### Dependence of the mean nearest-neighbour distance of ZrN (rock salt) on strain along [111] under uniaxial stress

For ZrN (rock salt), the strain along [111] under uniaxial stress is sought that gives a mean nearest-neighbour distance of 2.280 Å, with a tolerance of 0.001 Å. All runs use PBEsol in VASP 6.6.1. No setting other than 0, +1, +2 and +3 % can be used in the runs.

The first run is made at 0 % and gives 2.277 Å. At this stage the result is too low, and stretching a crystal usually moves its atoms apart. Setting +2 % is therefore run next. It gives 2.284 Å. Drawing a straight line through the two latest results puts the target near +0.9 %, so the next run is at +1 %. It gives 2.280 Å. The value is within the tolerance, which ends the search after three runs.